**Target minimum direct gap of ZrTi3O8 (C222): scan over biaxial strain in the (010) plane**

The task was to find the biaxial strain in the (010) plane at which the minimum direct gap of ZrTi3O8 (C222) reached 2.001 eV, within 0.020 eV. This was answered with calculations using PBE in VASP. Calculations were possible only at -1.5, 0, +1.5 and +3 %, so the search was restricted to these settings.

We started at +1.5 %, which gave 2.100 eV. This came out too high, but one run alone did not show the direction, so a second run followed at 0 %, giving 2.231 eV. Drawing a straight line through the last two results gave about +2.6 % for the target. The run at +3 %, the nearest possible setting, gave 1.991 eV. With this result inside the tolerance, the search was complete after three runs.